Which pressure gives CaTi2PbO6 (P4/mmm) a mean nearest-neighbour distance of 2.074 Å, within 0.001 Å? Calculations with r2SCAN+rVV10 in the unnamed code will tell us. Before guessing, remember that the setting can only be 0, 1.5, 3 and 4.5 GPa, because those are the runs we are able to do.

The first run, at 0 GPa, gives 2.089 Å. Here is the reasoning. The value is too high, and pressure usually brings the atoms closer together. Following that, we pick 3 GPa and get 2.079 Å.

If the change were linear, the target would be at about 4.5 GPa. Nearest to that is 4.5 GPa, and the run there gives 2.074 Å. That is within the tolerance, so we stop.